Which of 8 crystals that contain tellurium has a degree of spin polarisation near the Fermi level of 79.99 %, within 3.00 %? I calculate the degree of spin polarisation near the Fermi level one candidate at a time with r2SCAN in GPAW.

Known values of the mean atomic mass for the candidates:

| candidate | mean atomic mass (u) |
|---|---|
| CrTe (NiAs type) | 89.80 |
| FeTe (rock salt) | 91.72 |
| FePdTe2 (P-3m1) | 104.37 |
| Cr2SbTe (P-6m2) | 88.34 |
| MnCu2SnTe4 (I-42m) | 101.39 |
| Mn2Cd2Te3Se (P3m1) | 99.56 |
| CoCu2GeTe4 (I-42m) | 96.13 |
| MnCdTe2 (P-3m1) | 105.64 |

I rely on a trend from earlier results for crystals that contain tellurium: those whose mean atomic mass is higher mostly have a degree of spin polarisation near the Fermi level that is lower.

First, CrTe: 99.77 %.

Above the target, so the next candidate should have a higher mean atomic mass. FeTe, at 91.72 u, gives 79.99 %.

The result is close enough to 79.99 %. I take this crystal as the answer.